Using UPET and PET-OMAD-S, we look for the biaxial strain in the (0001) plane at which the calculated mean nearest-neighbour distance of NaSn2As2 (R-3m) equals 2.7797 Å, allowing a deviation of 0.0020 Å. Keep in mind that runs are available only at -1.5, -0.75, 0, +0.75 and +1.5 %, so the answer has to be one of these values.

At 0 %, where we start, the calculation gives 2.7627 Å. Our current result is too low, and we know that stretching a crystal usually moves its atoms apart. This tells us which side of the range to search, and the next run, with +0.75 %, gives 2.7714 Å. A straight line through the last two runs reaches the target at about +1.47 %. The nearest available setting is +1.5 %, and it gives 2.7801 Å. This lies within the tolerance of the target, so the search ends here.

The runs discussed so far are summarised below, in the sequence in which they were performed.

| strain (%) | mean nearest-neighbour distance (Å) |
|---|---|
| 0 | 2.7627 |
| 0.75 | 2.7714 |
| 1.5 | 2.7801 |